The question is simple: for which biaxial strain in the (100) plane does the density of TaNb5P6 (Amm2) come to 7.590 g/cm³, within a margin of 0.010 g/cm³? Calculations with PBEsol in Quantum ESPRESSO 7.5 supply the answer. The choice is limited, as the calculations can be carried out only at -3, -2, -1 and 0 %.

Starting at 0 %, we obtain 7.399 g/cm³. At this point the value is too low. It is well established that stretching a crystal usually lowers its density, so -1 % is the sensible next step. It gives 7.493 g/cm³. The linear estimate from the two latest runs is about -2.0 %. Running at -2 %, the nearest possible setting, gives 7.588 g/cm³. With 7.588 g/cm³ at -2 %, the target is met, after three runs in all.

The table that follows brings together every run mentioned so far, in the order in which it was made.

| strain (%) | density (g/cm³) |
|---|---|
| 0 | 7.399 |
| -1 | 7.493 |
| -2 | 7.588 |